Screening crystals that contain tin for a target mean nearest-neighbour distance

You want to know which of 13 crystals that contain tin comes to a mean nearest-neighbour distance of 2.505 Å, give or take 0.030 Å. I work through them one at a time with LDA in SIESTA 5.4.2. Here is the known mean atomic mass of every candidate.

| candidate | structure | mean atomic mass (u) |
|---|---|---|
| LiAu2Sn2Pb | R3m | 140.9 |
| ZnSnO3 | R3m | 46.4 |
| HfSnSe2S2 | P2/m | 86.5 |
| Sn2NCl | P-4m2 | 71.7 |
| VSnSeS3 | P3m1 | 57.5 |
| MgZnSn2O6 | R3 | 42.3 |
| SnSeS | P2_1/m | 76.6 |
| BaSnO2 | P4mm | 72.0 |
| KZrTiSnO6 | Cm | 39.3 |
| CuSnSb | Pmn2_1 | 101.3 |
| AuSnSb | Pmn2_1 | 145.8 |
| SiGe6Sn3 | R3m | 82.0 |
| InAu2Sn2Pb | R3m | 158.9 |

For crystals that contain tin, earlier results show the mean atomic mass and the mean nearest-neighbour distance mostly rising together. I use this to pick the next candidate.

1. I start with SnSeS, which gives 2.635 Å.
2. Since the result lies above the target, I pick VSnSeS3, whose mean atomic mass is lower at 57.5 u. It gives 2.490 Å.

This meets the target 2.505 Å within the tolerance, and the search ends with this crystal.